This example searches 9 crystals of space group Pm-3m for an elastic constant C11 of 292.2 GPa, within 8.0 GPa. Using UPET with PET-MAD-S 1.6, we calculate the candidates one by one. Each candidate's volume per atom has been calculated before, and the values are summarised below.

| candidate | volume per atom (Å³) |
|---|---|
| Y3InP4 | 22.7 |
| Mg3GaN | 15.5 |
| Ga3InN4 | 10.3 |
| Li3TlSe3 | 24.5 |
| As | 20.0 |
| Sn | 28.6 |
| Ti3AlSi | 19.3 |
| LaB6 | 10.4 |
| Sc3CdC | 18.6 |

The choice is guided by earlier results for crystals of space group Pm-3m. In these, a larger volume per atom mostly comes with a lower elastic constant C11.

First we calculate Sc3CdC and obtain 201.9 GPa. As the value falls short of the target, a crystal with a smaller volume per atom is chosen next. This is Ga3InN4, at 10.3 Å³, and the result is 344.1 GPa. This is above the target. A larger volume per atom should help. Mg3GaN has a volume per atom of 15.5 Å³, and its result is 115.9 GPa. A linear estimate from the two most recent results suggests a volume per atom of roughly 11.5 Å³. The closest candidate left is LaB6, at 10.4 Å³, which yields 297.0 GPa. That is close enough to 292.2 GPa, and the search ends with this crystal.